Finding a wanted effective electron mass among crystals that contain gallium

We search 12 crystals that contain gallium for one with an effective electron mass of 0.071 mₑ, within 0.010 mₑ. Each candidate is calculated in turn with r2SCAN in GPAW.

Here are the band gaps of the candidates, from calculations done before.

```
candidate      structure  band gap (eV)
AlGa3SbAs3            Cm            0.9
GaAuS2             I-42d            0.3
Ga2CdSiAs4         I-42m            0.8
GaN             wurtzite            2.3
AlGa4InSb6            Cm            0.3
Sr4AlGa3Si4H4       P3m1            0.7
Al2Ga2SbAs2P          Cm            0.8
GaB3P4             P-43m            0.6
AlGaIn2Sb2As2      P-4m2            0.4
Ga2HgSe4             I-4            1.5
Ga2CdS4             Ama2            1.4
AlGa3P4            P-43m            1.9
```

For crystals that contain gallium, earlier results suggest that the band gap and the effective electron mass tend to rise together. That helps in choosing which candidate to try.

We start with GaN, which gives 0.176 mₑ. This is too high, so we go to a crystal with a smaller band gap: Ga2HgSe4, whose band gap is 1.5 eV. It gives 0.142 mₑ. We need a lower value, so we choose AlGa3SbAs3 with its smaller band gap of 0.9 eV. It gives 0.079 mₑ. This crystal is the one we were looking for.